## Finding the pressure that gives ZrSnSe4 (P-4m2) a chosen mean nearest-neighbour distance

The question is at which pressure the mean nearest-neighbour distance of ZrSnSe4 (P-4m2) reaches 2.633 Å. A tolerance of 0.001 Å is allowed. Calculations with PET-OMAD-S in UPET answer it. Only the following settings can be computed: 0, 1, 2, 3 and 4 GPa.

At 0 GPa, the first run yields 2.656 Å. The value so far is too high. We know that pressure usually brings the atoms closer together. The next setting is therefore 1 GPa. It gives 2.649 Å. The linear estimate from the last two runs is about 3.3 GPa. We run the nearest setting, 3 GPa. The result is 2.637 Å. From the last two runs, a straight line gives about 3.7 GPa. We take 4 GPa, the nearest setting. It returns 2.631 Å. No available setting meets the target of 2.633 Å. It falls between the results for 3 GPa and 4 GPa. These two settings are neighbours. Neither is close enough. The nearer one is 4 GPa at 2.631 Å. Linear interpolation puts the target near 3.7 GPa.

Each run described above appears once in the next table. The rows follow the order of the calculations.

```
pressure (GPa)  mean nearest-neighbour distance (Å)
0                                             2.656
1                                             2.649
3                                             2.637
4                                             2.631
```